### Locating a wanted minimum direct gap among crystals of four elements

The task is to find which of 12 crystals of four elements has a minimum direct gap of 5.57 eV, to within 0.20 eV. Calculations with LAK in VASP 6.6.1 give the minimum direct gap of one candidate at a time. The crystal structures rest on a relaxation with PBE, carried out before the present calculations.

For every candidate, the mean atomic mass is available beforehand and appears in the table below.

| candidate | structure | mean atomic mass (u) |
|---|---|---|
| Y2Sc4GaN7 | R3m | 37.5 |
| HfTiSi2O8 | I-4m2 | 34.2 |
| Mg2HfSiO6 | R3 | 35.1 |
| CsPbI2Cl | P4/mmm | 125.9 |
| HfSnPb2O6 | P4/mmm | 80.8 |
| Ba2CaHf3O9 | Amm2 | 66.3 |
| TaPb2BiO6 | I4/m | 90.0 |
| Ga2In2AsP3 | R3m | 67.1 |
| Sr2Zr2Te3O3 | Pmmm | 78.8 |
| MgHfSi2O7 | C2 | 33.7 |
| Sr2HfTiO6 | Fm-3m | 49.8 |
| Cd5Te2SeS2 | I-4m2 | 96.0 |

Earlier results for crystals of four elements show that those with a higher mean atomic mass mostly have a smaller minimum direct gap, and this guides the choice of the next candidate.

We begin with Sr2HfTiO6 and obtain 3.12 eV.

Since the value is too low, the search moves to HfTiSi2O8, whose mean atomic mass is lower at 34.2 u. Its result is 3.10 eV.

Contrary to the rule of thumb, HfTiSi2O8 takes the result further from the target. The mean atomic mass evidently does not decide everything, and we continue. To raise the result, the next candidate is MgHfSi2O7, whose mean atomic mass of 33.7 u is lower. It gives 5.53 eV.

With this result, the search has found the crystal it looks for.